At which biaxial strain in the (110) plane does the mean nearest-neighbour distance of Al2GaAs3 (I-4m2) reach 2.446 Å, within 0.001 Å? Calculations with LDA in GPAW answer this. Calculations can be done for 0, +1, +2 and +3 % and for no other setting.

We start at 0 %. The result is 2.438 Å.

The current value is too low. The next setting follows from physics, because stretching a crystal usually moves its atoms apart. We choose +2 %. It yields 2.455 Å.

By a linear estimate, the target lies at about +0.9 %. The next run is at +1 %, the nearest available setting. It yields 2.447 Å.

This result meets the target. The search stops after three runs.